Using PBE in VASP 6.6.1, we calculate the volume per atom of 10 crystals of two elements one at a time until one lies within 0.7 Å³ of 32.6 Å³. The mean atomic mass needs no new calculation. Its values for all candidates are:

```
candidate    structure  mean atomic mass (u)
CdSe             I-43m                 95.69
CaCo       zinc blende                 49.51
Pt2Te            Pn-3m                172.59
AlO2             Pn-3m                 19.66
GaP                 Cm                 50.35
Si3N                P1                 24.57
Sc3Te2           Pm-3m                 78.01
Nb3As2           Pm-3m                 85.71
Si3Br             Cmmm                 41.04
SrLi3         P6_3/mcm                 27.11
```

For crystals of two elements, earlier results link a higher mean atomic mass to a larger volume per atom in most cases. The choice of candidates follows this rule. For Nb3As2, the first candidate, the calculation gives 21.5 Å³. We need a higher value and therefore a higher mean atomic mass. The next candidate, Pt2Te (172.59 u), yields 31.9 Å³. With this result the target of 32.6 Å³ is met, and the search among the crystals is complete.